The aim is a mean nearest-neighbour distance of 2.5561 Å, within 0.0100 Å, among 15 crystals of space group Imm2 that contain platinum. Each candidate gets its own PBEsol calculation in VASP.

For guidance, the table gives the known mean atomic mass of every candidate.

```
candidate    mean atomic mass (u)
Ni3Pt                        92.8
LaSmPt2Rh2                  147.5
Cu3Pt                        96.4
FePt                        125.5
NiPt                        126.9
CoPt                        127.0
Co3PtRuSi10                  50.3
NbNiPt                      115.6
Al2CoPt2                    100.6
Lu3NiPt2Bi3                 177.9
Lu3CoPt2Bi3                 177.9
CoCu3Pt3                    119.3
VNiPt                       101.6
CoCuPt                      105.9
La2GaPt2As                  135.4
```

Among crystals of space group Imm2 that contain platinum, a higher mean atomic mass has mostly gone with a larger mean nearest-neighbour distance in earlier results, so the choice is made with that in mind.

FePt is calculated first and gives 2.6232 Å. Above target, so the next pick is NbNiPt, whose mean atomic mass, 115.6 u, is lower. Result: 2.6723 Å. This goes the wrong way, with NbNiPt further from the target than the previous candidate. More than mean atomic mass matters here, and the search carries on. With the value too high, Cu3Pt comes next for its lower mean atomic mass of 96.4 u, and it gives 2.5517 Å. Close enough to 2.5561 Å. This crystal is the one, found after three runs.